**Screening crystals of space group Amm2 that contain nitrogen by density**

To find a crystal with a density of 7.6 g/cm³, within 0.3 g/cm³, among 12 crystals of space group Amm2 that contain nitrogen, we calculate the density of the candidates one by one, with PBEsol in VASP.

We already know the mean atomic mass of all candidates, as follows.

| candidate | mean atomic mass (u) |
|---|---|
| Al2GaInN4 | 36.8 |
| Ga3BP3N | 40.9 |
| GaB3P2N2 | 24.0 |
| Hf3TiN2 | 101.9 |
| TaWMoN3 | 83.8 |
| Sc2ZrHf5N2 | 110.2 |
| Sc6AlGa2InN10 | 34.6 |
| Li4SiPCN3 | 14.1 |
| ZrTi7N4 | 40.2 |
| Ga2B2PN3 | 29.3 |
| AlGaB2N4 | 21.8 |
| Nb3CN2 | 53.1 |

In earlier results for crystals of space group Amm2 that contain nitrogen, the mean atomic mass and the density mostly rise together: a higher mean atomic mass tends to come with a higher density. This informs which candidate we take. The first candidate is Sc2ZrHf5N2, and its density comes out as 10.2 g/cm³. That is too high, so we turn to a crystal with a lower mean atomic mass: Hf3TiN2, whose mean atomic mass is 101.9 u. It gives 11.8 g/cm³. The result for Hf3TiN2 moved away from the target, against the rule of thumb, so the mean atomic mass is not all that counts. We continue with the search. Since the value is too high, we pick a candidate with a lower mean atomic mass. That is Nb3CN2, at 53.1 u, which yields 7.7 g/cm³. That matches the target of 7.6 g/cm³, so this crystal is the one sought.